Which of 10 crystals that contain lanthanum has a band gap of 2.92 eV, within 0.10 eV? The band gap is calculated for one candidate at a time, with PBEsol in CP2K 2026.2. The structures used here were relaxed with r2SCAN before these calculations were made. The candidates and their known mean atomic masses are listed below.

| candidate | mean atomic mass (u) |
|---|---|
| LaMgAlO4 (I4mm) | 36 |
| LaYAl2O6 (P4/mmm) | 38 |
| LaIrGe (I4_1md) | 135 |
| KLaHf2O6 (Amm2) | 63 |
| La2AsN (P4/mmm) | 92 |
| LaAl2BiO6 (R32) | 50 |
| LaYGa2O6 (I-42m) | 46 |
| LaPd2Ge2 (I4/mmm) | 99 |
| La2O3 (P-3m1) | 65 |
| La5As4P (Immm) | 103 |

We choose candidates using a trend in earlier results for crystals that contain lanthanum. In these, the band gap is mostly smaller when the mean atomic mass is higher. We start with La2AsN, which gives 0.00 eV. Since the value is too low, we move to a lower mean atomic mass. The candidate is LaYAl2O6 (38 u), which gives 2.97 eV. The result is close enough to the target of 2.92 eV. This crystal is the answer, found after two runs.